Goal: find the biaxial strain in the (110) plane that gives MgO (rock salt) a volume per atom of 9.80 Å³, to within 0.02 Å³. Each run is a rigid-ion Morse calculation in LAMMPS 22 Jul 2025. The available settings are -1, 0, +1 and +2 %. No other settings can be run.

We start at 0 %. The result is 9.53 Å³. So far the result is too low. We know that stretching a crystal usually gives it more volume. This points to +1 %, which gives 9.66 Å³. A straight line through the last two points gives about +2.1 %. The nearest available setting is +2 %. It yields 9.80 Å³. This lies within the tolerance of the target. The search took three runs.